# Choosing the strain along [001] under uniaxial stress that gives LiZnP (half-Heusler) a wanted band gap

The task is to find the strain along [001] under uniaxial stress that gives LiZnP (half-Heusler) a band gap of 1.171 eV. The result may differ from the target by 0.008 eV. Each run uses AM05 in Elk. Before these calculations, the structures were relaxed with another method. That method was PBEsol. The only settings that can be computed are -1.5, -1, -0.5 and 0 %.

The search starts at -1 %. The result is 1.122 eV. This value is too low. One run does not show which way to go. A second run is therefore made at 0 %. It gives 1.228 eV. A linear estimate from the last two runs puts the target near -0.54 %. The closest setting that can be used is -0.5 %. The run there gives 1.175 eV. This value is close enough to 1.171 eV. The search ends after three runs.

The table below gives each run in turn. The sequence matches the order of the work.

| strain (%) | band gap (eV) |
|---|---|
| -1 | 1.122 |
| 0 | 1.228 |
| -0.5 | 1.175 |